The task is to find, among 12 crystals of space group Pmn2_1, one with a Young's modulus of 204.17 GPa ± 6.00 GPa. The candidates are calculated one after another with SevenNet-0 in SevenNet 0.13.0.

Earlier calculations give the following values of mean nearest-neighbour distance for the candidates.

```
candidate   mean nearest-neighbour distance (Å)
TaNbO4                                     2.00
TiCo2MoSi2                                 2.38
HfNF                                       2.12
CoAg2GeSe4                                 2.42
PbSO4                                      1.66
Mg2TeSe                                    2.66
CuAg2Sn                                    2.85
CoPtSiGe                                   2.36
MnCoB2                                     1.95
PtRuRe2Si2                                 2.46
ZrTiSi2                                    2.54
GaInAsP                                    2.48
```

For crystals of space group Pmn2_1, earlier results suggest that a larger mean nearest-neighbour distance usually comes with a lower Young's modulus, so the choice follows that trend.

The calculation for GaInAsP, the first candidate, gives a Young's modulus of 62.47 GPa. A candidate with a smaller mean nearest-neighbour distance should bring the value up. The next one is MnCoB2, whose mean nearest-neighbour distance is 1.95 Å, and it gives 206.77 GPa. Its result lies within the tolerance, so this is the crystal that was looked for.